Question for this entry: at which pressure does the volume per atom of AlIr (CsCl type) come to 12.99 Å³ (within 0.02 Å³)? I answer it with PBEsol runs in VASP. I can only run the calculations at 0, 2, 4, 6 and 8 GPa.

At 4 GPa the result is 13.17 Å³.

The current value is too high, and pressure lowers the volume per atom. That points me to 6 GPa, which came out at 13.07 Å³.

The last two runs, joined by a straight line, point to about 7.6 GPa. The closest I can take is 8 GPa, which gives 12.98 Å³.

Close enough to 12.99 Å³. Search done.